The aim is to find, among 13 crystals that contain aluminium, one with a volume per atom of 26.17 Å³, within 0.50 Å³. Candidates are calculated one by one with PET-OMat-S in UPET.

Each candidate's mean atomic mass, known beforehand, is given below.

```
candidate           mean atomic mass (u)
Al2CoCu (P2_1)                     44.11
AlInAs2 (P3m1)                     72.91
Al2GaIn3N6 (P31m)                  46.02
AlGa3AsPN2 (Cm)                    46.26
Al3Sb2N (P3m1)                     56.41
Al2Pt (I4/mcm)                     83.01
Al6InN7 (R-3m)                     26.77
Al6CoRhRu4 (P4mm)                  60.67
ScAlBN3 (P3m1)                     20.79
ScAl2GaN4 (P4/mmm)                 28.08
Al3PN2 (P3m1)                      23.32
TiAl2Cu (Pmn2_1)                   41.34
Al3Co2Ni (P-3m1)                   42.92
```

Earlier results for crystals that contain aluminium show that those with a higher mean atomic mass mostly have a larger volume per atom. This guides the choice of candidate.

Al3PN2 comes first. Its volume per atom is 13.40 Å³. Too low. Next comes AlInAs2, with a higher mean atomic mass of 72.91 u. Result: 26.45 Å³. That matches 26.17 Å³ within the tolerance. The search stops after two runs.